To find the pressure that brings the Drude plasma energy of MgAuSn (half-Heusler) to 6.721 eV (within 0.020 eV), a series of PBE calculations was run in VASP. Runs are available only at 0, 1.5, 3, 4.5 and 6 GPa.

A first calculation at 1.5 GPa returns 6.490 eV.
Since the value is too low and the direction is not yet known, a second run was made at 4.5 GPa. It gives 6.722 eV.
Since this is within tolerance, the search ends after two runs.
For reference, interpolation gives about 4.49 GPa as the setting for exactly 6.721 eV.